At what biaxial strain in the (100) plane is the mean nearest-neighbour distance of Mg2ZnO3 (I4/mmm) equal to 2.1030 Å, within 0.0020 Å? Rigid-ion Morse calculations in LAMMPS give the answer. The search is limited to -1, -0.5, 0, +0.5 and +1 %, as runs at other settings are not possible.

Starting at 0 % gives 2.0979 Å. So far the result is too low. Because stretching a crystal usually moves its atoms apart, the search moves to +0.5 %, which gives 2.1073 Å. Between 0 % and +0.5 % the result crosses 2.1030 Å, yet neither setting lands within the tolerance. No setting in between is available. The nearest result is 2.1073 Å, from +0.5 %. Interpolating linearly gives about +0.27 %.